Locating the biaxial strain in the (010) plane at which Zn3HgSe2S2 (Amm2) attains a given mean nearest-neighbour distance

We sought the biaxial strain in the (010) plane at which the mean nearest-neighbour distance of Zn3HgSe2S2 (Amm2) reaches 2.4188 Å to within 0.0010 Å, using MACE-MPA-0+D3(BJ) calculations in MACE. Runs are available at -1, 0, +1 and +2 % and at no other settings.

The search started at 0 %, where the value obtained was 2.4028 Å. The value obtained so far was too low. Since stretching a crystal usually moves its atoms apart, the next run used +2 %, which gave 2.4195 Å. With this value inside the tolerance, the search was concluded.